Strain along [0001] under uniaxial stress as a control on the volume per atom of Si8Ge3Sn (P3m1)

We ask at which strain along [0001] under uniaxial stress the volume per atom of Si8Ge3Sn (P3m1) reaches 23.398 Å³, within 0.020 Å³, and answer with GFN1-xTB calculations in tblite. The answer has to come from a fixed set of settings, because runs are possible only at -2, -1, 0, +1 and +2 %.

We start with -2 % and obtain 23.084 Å³. So far the result is too low. We know that stretching a crystal usually gives it more volume. This points us to 0 %, and the run there gives 23.302 Å³. The last two runs, joined by a straight line, put the target at about +0.9 %. We take +1 % as the nearest setting and find 23.405 Å³. We are now within the tolerance, so no further run is needed. The search takes three runs in total.